## Picking out a crystal of wanted ionisation energy from films that contain silver

We search 10 films that contain silver for one with an ionisation energy of 5.19 eV, within 0.07 eV, computing candidates one by one with LAK in VASP. Geometries were relaxed with PBEsol before the runs reported here.

For each candidate, the band gap from earlier calculations is as follows.

| candidate | crystal structure | film | band gap (eV) |
|---|---|---|---|
| Ag2GeS3(100) | Cmc2_1 | 17.5 Å | 1.523 |
| AgPS3(010) | C2/m | 13.5 Å | 1.806 |
| InAgO2(11-20) | R-3m | 8.2 Å | 0.879 |
| AgO(001) | I4_1/a | 11.5 Å | 0.433 |
| AgBi2S3Cl(010) | P2_1/m | 4.0 Å | 1.907 |
| LiAg2BrCl2(11-20) | P3m1 | 3.8 Å | 3.159 |
| BaAgBi(11-20) | P6_3/mmc | 9.8 Å | 0.408 |
| RbHfAgTe3(010) | P2_1/m | 12.5 Å | 1.236 |
| InAgGe2O6(11-20) | R-3 | 10.4 Å | 1.731 |
| AgP2(001) | P2_1/c | 14.2 Å | 0.381 |

Guiding the search is a trend seen earlier in films that contain silver, whose members with a larger band gap mostly show a higher ionisation energy.

For AgPS3(010), the first candidate, the result is 5.67 eV.

Above target, so we choose a smaller band gap. Ag2GeS3(100) (1.523 eV) gives 5.83 eV.

With Ag2GeS3(100), the value moved away from the target despite the rule of thumb. Since band gap does not settle it alone, the search continues. With the result too high, we turn to InAgO2(11-20), which has a smaller band gap (0.879 eV). Result: 5.21 eV.

This crystal is the one sought, so the search ends after three runs.